This page records a search for the pressure that brings the volume per atom of MgO (rock salt) to 9.38 Å³ (tolerance 0.02 Å³), using PET-OMat-S in UPET. Runs are possible at 0, 1.5, 3, 4.5 and 6 GPa and at no other settings.

I started at 0 GPa, which gives 9.64 Å³.

The result so far is too high. Since pressure lowers the volume per atom, I moved to 1.5 GPa, which gives 9.55 Å³.

The linear estimate from the last two points is about 4.3 GPa. I ran the closest available setting, 4.5 GPa, and got 9.37 Å³.

This lies within the tolerance, which ends the search after three runs.